Target: a lattice parameter c of 8.5240 Å for MgZnSnO4 (Imma), within 0.0070 Å. Variable: pressure. Method: rigid-ion Morse in LAMMPS. Only the settings 0, 1.5, 3 and 6 GPa are accessible to the calculations.

Starting point: 0 GPa, with a result of 8.5641 Å. With the result too high, the search turns to the side indicated by physics: pressure usually shortens the lattice parameters. Accordingly, 3 GPa is run next and returns 8.4907 Å. A straight line through the two latest results gives about 1.6 GPa. The nearest setting that can be used is 1.5 GPa. It gives 8.5263 Å. With this result inside the tolerance of the target, the search is complete.